Reaching a target minimum direct gap in Mg2SiGeO6 (R3) by adjusting the biaxial strain in the (0001) plane

We want to find the biaxial strain in the (0001) plane at which Mg2SiGeO6 (R3) has a minimum direct gap of 5.23 eV, give or take 0.02 eV. To find it, we run r2SCAN calculations in VASP. All calculations start from crystal structures relaxed with PBEsol. The available settings are limited to -0.5, 0, +0.5 and +1 %.

The first run, at +0.5 %, gives 5.37 eV. Too high so far. To see which way the value moves, we make a second run at +1 %, which gives 5.22 eV. That is within the tolerance, so the search ends here.